**Setting the formation energy of WSeS (Cm) by adjusting the share of W replaced by Nb**

Question: for which share of W replaced by Nb is the formation energy of WSeS (Cm) equal to −0.8094 eV/atom, within 0.0100 eV/atom? I settle it with calculations at the PBE+D3(BJ) level in VASP. Only the following settings can be computed: 0, 25, 50, 75 and 100 %.

My first calculation is at 0 %, and the result is −0.7445 eV/atom. Starting from the extreme setting gave a value that is too high, so I move inward to 25 %. The result is −0.8078 eV/atom. I am now within the tolerance of the target and stop after two runs.